**The biaxial strain in the (010) plane required for a chosen volume per atom in Ag2Te (P2_1/c)**

The problem is to find the biaxial strain in the (010) plane at which the volume per atom of Ag2Te (P2_1/c) reaches 22.36 Å³, within 0.04 Å³. Calculations with r2SCAN in VASP 6.6.1 are used to answer it. The admissible settings for a run are -4.5, -3, -1.5 and 0 %. No other values can be treated.

A first calculation at -3 % gives a value of 22.51 Å³. We know from physics that stretching a crystal usually gives it more volume. With the present value too high, the appropriate next setting is -4.5 %, and the calculation there gives 22.34 Å³. This lies within the tolerance of the target, and the search ends here after two runs.